Here the question was which of 12 crystals of space group Imma reaches a volume per atom of 19.948 Å³, to within 0.400 Å³. The candidates were done one after another with SevenNet-0 in SevenNet.

What we did know from the start is the mean atomic mass of each crystal:

```
candidate  mean atomic mass (u)
SrFePt                   112.85
YAlSe3                    70.56
BaPbO3                    78.51
GaInCdO4                  51.56
TiIn                      81.34
Na2AlNiF7                 24.06
RbNa3F4                   28.80
ZnCdSnO4                  51.50
ZnCdGeO4                  44.92
CaTa2SnO7                 57.52
ZnCdSiO4                  38.55
PdSnS2                    72.31
```

Among crystals of space group Imma, a higher mean atomic mass has mostly gone with a larger volume per atom in earlier results. I used that to guide the choice.

1. The first candidate is RbNa3F4, and its volume per atom comes out at 16.470 Å³.
2. This is less than the target, which points toward a higher mean atomic mass. ZnCdSnO4, with 51.50 u, gives 13.395 Å³.
3. The rule of thumb did not hold for ZnCdSnO4, whose value moved away from the target. The mean atomic mass is only part of the picture, and the search goes on. Since the value falls short, the next candidate is TiIn, whose mean atomic mass of 81.34 u is higher. The result is 19.750 Å³.

That is close enough to 19.948 Å³, so the search stops with this crystal.